The aim is to find the biaxial strain in the (0001) plane at which Ca2AuBrO2 (R-3m) has a volume per atom of 19.1 Å³ to within 0.1 Å³. Each run is a PBEsol calculation in VASP. The accessible settings are limited to -4.5, -3, -1.5 and 0 %.

Starting from 0 % gives 19.4 Å³. The search moves to −3 %, because the value is too high and stretching a crystal usually gives it more volume. The result there is 18.7 Å³.

A straight line through the last two results puts the target near −1.3 %. We run the nearest available setting, −1.5 %, and get 19.1 Å³. That matches the target of 19.1 Å³ within the tolerance, and the search stops here.